Dependence of the minimum optical phonon frequency of ZrBeSi (P6_3/mmc) on biaxial strain in the (10-10) plane

Calculations with r2SCAN in VASP are used to find the biaxial strain in the (10-10) plane at which ZrBeSi (P6_3/mmc) has a minimum optical phonon frequency of 183.5 cm⁻¹, within 0.6 cm⁻¹. Calculations can be carried out at -1.5, -0.75, 0, +0.75 and +1.5 % and at no other settings.

A first run is made at -0.75 % and gives 184.6 cm⁻¹.
A second run at -1.5 % is needed, because the first value is too high and one run gives no direction. It yields 186.0 cm⁻¹.
A straight line through the last two runs reaches the target at about -0.16 %. The nearest available setting, 0 %, gives 183.2 cm⁻¹.
The result is close enough to 183.5 cm⁻¹, so the search is ended. In total, three runs were made.